**Search over biaxial strain in the (0001) plane for a target density of WTeSe (P6_3mc)**

I wanted to know at which biaxial strain in the (0001) plane the density of WTeSe (P6_3mc) reaches 9.70 g/cm³, within 0.01 g/cm³. I answered this with calculations using SevenNet-0+D3(BJ) in SevenNet. Calculations are possible at -2.25, -1.5, -0.75 and 0 % only, and at no other setting.

I started at 0 %, which gives 9.61 g/cm³. The current value is too low. From physics, stretching a crystal usually lowers its density. The next setting is therefore -0.75 %, and there the value is 9.70 g/cm³. This is within the tolerance, so I ended the search here.